# Searching crystals of space group P6_3/m for a given elastic constant C12

Among 8 crystals of space group P6_3/m, one with an elastic constant C12 of 22.90 GPa is sought, within 3.00 GPa. The elastic constant C12 comes from PBEsol runs in the unnamed code, one candidate after the other.

From earlier calculations, the formation energy is known for every candidate:

\begin{tabular}{lr}
\hline
candidate & formation energy (eV/atom) \\
\hline
Nb3S4 & -1.2623 \\
Ti4Al3 & -0.3393 \\
Ge3N4 & -0.1560 \\
Sn3N4 & 0.2243 \\
Si3As3N & -0.0438 \\
Si3Sb4 & 0.3947 \\
Sn3P4 & 0.2607 \\
Sn3As4 & 0.1837 \\
\hline
\end{tabular}

The choice is guided by earlier results for crystals of space group P6_3/m: where the formation energy is higher, the elastic constant C12 is mostly lower.

The search starts with Nb3S4, which gives 49.85 GPa.

Since the value is too high, Ti4Al3 is tried next for its higher formation energy of -0.3393 eV/atom. It gives 68.55 GPa.

The result for Ti4Al3 moved away from the target, against the rule of thumb. So the formation energy is not all that counts. The search continues. Since the value is too high, Sn3As4 is tried next for its higher formation energy of 0.1837 eV/atom. It gives 24.02 GPa.

That matches 22.90 GPa within the tolerance. The search stops after three runs.